The aim is to find, among 11 crystals of space group I-4, a crystal whose minimum optical phonon frequency is 46.7 cm⁻¹ to within 4.0 cm⁻¹. The minimum optical phonon frequency was computed with PBEsol in the unnamed code, one candidate at a time.

We list below the mean atomic mass of all candidates, which is known beforehand.

| candidate | mean atomic mass (u) |
|---|---|
| ZnCu2SiS4 | 43.6 |
| MgZn4O5 | 36.6 |
| In2CdTe4 | 121.8 |
| AlGaCu2Te4 | 91.8 |
| GaInCdTe4 | 115.3 |
| Zn2GaPN4 | 35.9 |
| GaInAg2S4 | 66.1 |
| AlPO4 | 20.3 |
| NbInS4 | 56.0 |
| LiAgB2O4 | 25.1 |
| GaCuHg2Te4 | 130.6 |

Earlier results for crystals of space group I-4 show that those with a higher mean atomic mass mostly have a lower minimum optical phonon frequency. We use this to guide the choice of candidates.

A first calculation for AlPO4 gives 116.9 cm⁻¹.

This is above the target, so we turned to AlGaCu2Te4, whose mean atomic mass of 91.8 u is higher. Its result is 56.6 cm⁻¹.

A linear estimate from the last two results places the target near a mean atomic mass of 103.5 u. The closest remaining candidate is GaInCdTe4, at 115.3 u, which gives 46.9 cm⁻¹.

That matches the target of 46.7 cm⁻¹, so this is the crystal sought, found after three runs.